Using VASP with PBE+D3(BJ), we vary the biaxial strain in the (0001) plane for VSn2Se3S3 (P3m1) until its volume per atom comes to 21.193 Å³, within 0.040 Å³. Calculations can be done at -3, -2, -1 and 0 % only, which sets the resolution of the answer.

Starting from 0 %, the calculation returns 21.993 Å³.

So far the result is too high. It is known that stretching a crystal usually gives it more volume. This points to −1 % as the next setting, which yields 21.756 Å³.

A linear estimate from the last two runs puts the target near −3.4 %. We run at −3 %, the closest available setting, and obtain 21.209 Å³.

With this, the target is met and the search is complete.